# Controlling the mean nearest-neighbour distance of GaIn2As3 (I-4m2) through the biaxial strain in the (001) plane

A search was made for the biaxial strain in the (001) plane at which the mean nearest-neighbour distance of GaIn2As3 (I-4m2) equals 2.565 Å to within 0.002 Å, using PBEsol as implemented in VASP. Only the settings -1.2, 0, +1.2 and +2.4 % can be examined, as the runs are restricted to these values.

The value obtained at 0 %, the starting point, is 2.555 Å. Because stretching a crystal usually moves its atoms apart, a result that is too low points to the side of the range where +2.4 % lies, and the run at that setting gave 2.576 Å. According to a linear estimate from the last two runs, the target lies near +1.1 %. At +1.2 %, the nearest setting available, the calculation yields 2.566 Å. That result falls within the tolerance, which brought the search to an end.